# Searching among crystals of 5 elements for a crystal with a chosen minimum direct gap

This search looks among 8 crystals of 5 elements for a minimum direct gap of 1.23 eV within 0.10 eV. Each candidate is calculated in turn with vdW-DF in SIESTA 5.4.2. All structures come from an earlier relaxation with PBE. Known values of mean atomic mass for the candidates are collected below.

```json
[
  {"candidate": "KSrZrBiO6", "structure": "F-43m", "mean atomic mass (u)": 52.3},
  {"candidate": "BaCaYNbO6", "structure": "F-43m", "mean atomic mass (u)": 45.5},
  {"candidate": "HfSiGeSnO8", "structure": "Cm", "mean atomic mass (u)": 43.8},
  {"candidate": "KSrHfBiO6", "structure": "F-43m", "mean atomic mass (u)": 61.0},
  {"candidate": "ZrHfSiGeO8", "structure": "Cm", "mean atomic mass (u)": 41.5},
  {"candidate": "BaCaYBiO6", "structure": "F-43m", "mean atomic mass (u)": 57.1},
  {"candidate": "BaCaYSbO6", "structure": "F-43m", "mean atomic mass (u)": 48.4},
  {"candidate": "KSrTiBiO6", "structure": "F-43m", "mean atomic mass (u)": 48.0}
]
```

Guiding the choice is a rule from earlier results for crystals of 5 elements: as mean atomic mass rises, minimum direct gap mostly falls. Starting with BaCaYSbO6, the calculation gives 3.63 eV. Since the result is above the target, BaCaYBiO6 is chosen next for its higher mean atomic mass of 57.1 u. Its result is 2.12 eV. Since the result is too high, KSrHfBiO6 is chosen next for its higher mean atomic mass of 61.0 u, and it gives 1.17 eV. This crystal is the one that was looked for, and the search ends here.